I searched for the pressure at which the calculated heat capacity at 300 K of ZnO (rock salt) equals 22.05 J/(K·mol of atoms) within 0.07 J/(K·mol of atoms). All runs used PET-OMAD-S in UPET. Only a fixed set of settings could be run, namely 0, 3, 6 and 12 GPa.

The starting point was 0 GPa, where the value came out as 22.52 J/(K·mol of atoms). Since the first result, taken at the outermost setting, was too high, only one direction was left to explore. The next run used 3 GPa and returned 22.08 J/(K·mol of atoms). Since this value lies within the tolerance, no further runs were needed, and the search took two runs in total.